Which of 11 films with (110) faces reaches a work function of 4.696 eV, within 0.040 eV? To answer this, I computed the work function of one candidate at a time with PBE in GPAW 26.7.0. From earlier calculations, I compiled the mean nearest-neighbour distance of all candidates, as listed below.

| candidate | crystal structure | film | mean nearest-neighbour distance (Å) |
|---|---|---|---|
| LiGa2Ru(110) | Heusler | 6.4 Å | 2.589 |
| ZrMoSi(110) | Fmmm | 6.6 Å | 2.612 |
| Al2CoNi(110) | Pmm2 | 4.3 Å | 2.458 |
| LaIr2As2(110) | P4/nmm | 6.5 Å | 2.600 |
| FeNi(110) | P4/nmm | 7.0 Å | 2.462 |
| GaCo(110) | CsCl type | 6.1 Å | 2.466 |
| CdO(110) | rock salt | 20.3 Å | 2.340 |
| ScGa(110) | CsCl type | 9.5 Å | 2.898 |
| Sn(110) | I4/mmm | 10.3 Å | 3.203 |
| Al2Cu(110) | – | 8 Å, Al at the surface | 2.519 |
| TiAl(110) | P4/mmm | 6.0 Å | 2.803 |

Earlier results for films with (110) faces show that those with a larger mean nearest-neighbour distance mostly have a smaller work function. I used this trend to guide the choice of candidates.

1. The first candidate was FeNi(110), for which I obtained a work function of 4.493 eV.
2. The result lies below the target, which calls for a smaller mean nearest-neighbour distance. I took CdO(110), at 2.340 Å, and its calculation gave 4.958 eV.
3. A linear estimate from the last two results places the target near a mean nearest-neighbour distance of 2.409 Å. The nearest remaining candidate is Al2CoNi(110), with 2.458 Å, which gave 4.556 eV.

The search did not yield a crystal with the target value of 4.696 eV. From the trend in my results and the rule I followed, the mean nearest-neighbour distance of such a crystal should lie between 2.340 Å and 2.458 Å, but no candidate that I have not yet computed falls there. The closest was Al2CoNi(110), with 4.556 eV.